### Screening crystals that contain silver for a target elastic constant C33

Target: an elastic constant C33 of 40 GPa, within 8 GPa, among 8 crystals that contain silver. Candidates are calculated sequentially with SevenNet-l3i5 in SevenNet 0.13.0. Values of volume per atom from earlier calculations are available for all candidates:

| candidate | structure | volume per atom (Å³) |
|---|---|---|
| Al3NiAg | P3m1 | 15.801 |
| AlCoAg | R3m | 14.933 |
| Co2NiAg | I4/mmm | 12.672 |
| CaAg2P2 | I4/mmm | 19.110 |
| Zr4Ti4Ag3Hg | I4mm | 19.692 |
| Ag2Pd7 | P-31m | 15.906 |
| RbAgI2 | P-3m1 | 40.042 |
| Ag2BC2 | I4/mmm | 12.756 |

For crystals that contain silver, earlier calculations indicate that a lower elastic constant C33 mostly accompanies a larger volume per atom. The candidates are ranked accordingly.

First, Al3NiAg is calculated, giving 157 GPa. The result lies above the target. We therefore move to a larger volume per atom and try Zr4Ti4Ag3Hg (19.692 Å³), which gives 149 GPa. As the value exceeds the target, a crystal with a larger volume per atom is chosen next. This is RbAgI2, at 40.042 Å³, and the result is 27 GPa. The search ends here without a match. On the basis of the results so far and the rule guiding the search, the wanted crystal should have a volume per atom between 19.692 Å³ and 40.042 Å³, but none of the candidates not yet calculated falls in that range. The closest result was that of RbAgI2, at 27 GPa.